Minimum direct gap of MgH2O2 (P-3m1) as a function of pressure

The aim is to find the pressure at which the minimum direct gap of MgH2O2 (P-3m1) reaches 4.625 eV, within 0.020 eV. This is determined by calculations with PBE+D3(BJ) in Quantum ESPRESSO. The setting can take only the values 0, 1.5, 3 and 6 GPa, and no others are available for calculation.

At 0 GPa, the first run yields 4.486 eV. The value from the first run was too low, and that run already used an extreme setting. So the search can only go one way. 3 GPa comes next and gives 4.760 eV. A straight line through the last two runs reaches the target at about 1.5 GPa. The nearest available setting, 1.5 GPa, gives 4.632 eV. As this is within the tolerance of the target value, no further runs were made. The search required three runs.